**Search over strain along [001] under uniaxial stress for the wanted mean nearest-neighbour distance of SiO2 (P4_2/mnm)**

This part of the work searches over strain along [001] under uniaxial stress for SiO2 (P4_2/mnm) until its mean nearest-neighbour distance matches 1.7837 Å to within 0.0010 Å, using PBE calculations in the unnamed plane-wave code. The available settings are -1, 0, +1 and +2 %, and nothing in between can be run.

Starting from 0 %, we get 1.7739 Å. Our current value is too low, and stretching a crystal usually moves its atoms apart. That tells us which side to search, so the next setting was +2 %, giving 1.7927 Å. Following a straight line through the last two runs, the target should be near +1.0 %. At +1 %, the nearest setting available, we get 1.7832 Å. This meets the target of 1.7837 Å within the tolerance, and the search is finished.